For TiAg (P4/nmm), we vary the pressure until the mean nearest-neighbour distance matches 2.8364 Å within 0.0020 Å. All runs use PET-OMat-S in UPET. The available settings are limited to 0, 1.5, 3 and 6 GPa.

At 0 GPa, the first calculation yields 2.8596 Å. So far the result is too high. From physics, pressure usually brings the atoms closer together. This points to 3 GPa, and the run gives 2.8363 Å.

This lies within the tolerance of the target, and the search ends here. By interpolation, the value would equal 2.8364 Å at approximately 2.99 GPa.